The aim of this search is to find which of 13 crystals with the spinel structure that contain oxygen has a density of 6.238 g/cm³, within 0.060 g/cm³. The density is calculated for one candidate at a time with PBE in VASP.

The known values of mean atomic mass for the candidates are collected in the table below.

| candidate | mean atomic mass (u) |
|---|---|
| MnRh2O4 | 46.4 |
| AlNi2O4 | 29.8 |
| Cr2FeO4 | 32.0 |
| In2CuO4 | 51.0 |
| CoRh2O4 | 47.0 |
| Ga2CdO4 | 45.1 |
| MgIn2O4 | 45.4 |
| Na2WO4 | 42.0 |
| Ni2SiO4 | 29.9 |
| MnFe2O4 | 32.9 |
| ZnCr2O4 | 33.3 |
| Li2WO4 | 37.4 |
| Ga2CoO4 | 37.5 |

Within crystals with the spinel structure that contain oxygen, earlier results suggest that the density is mostly higher where the mean atomic mass is higher. The candidates are chosen with this in mind.

1. The first candidate is Ni2SiO4, whose density comes out as 5.191 g/cm³.
2. As the value is too low, the search moved to a higher mean atomic mass, taking Na2WO4 (42.0 u). The outcome was 4.932 g/cm³.
3. The result for Na2WO4 did not follow the rule of thumb and moved away from the target. The mean atomic mass is therefore not the sole determinant, and the search continues. Since the value falls short of the target, the next candidate was chosen with a higher mean atomic mass. This is In2CuO4, at 51.0 u, and the result was 6.400 g/cm³.
4. The last result is too high, so a crystal with a lower mean atomic mass was taken next: CoRh2O4, with a mean atomic mass of 47.0 u. It gave 6.964 g/cm³.
5. The outcome for CoRh2O4 departs from the rule of thumb, as it moved away from the target. This shows that mean atomic mass alone does not decide the matter. The search goes on. Since the value exceeds the target, the next candidate was chosen with a lower mean atomic mass. This is Ga2CdO4, at 45.1 u, and the result was 6.256 g/cm³.

The result matches the target of 6.238 g/cm³, so this is the crystal that was looked for.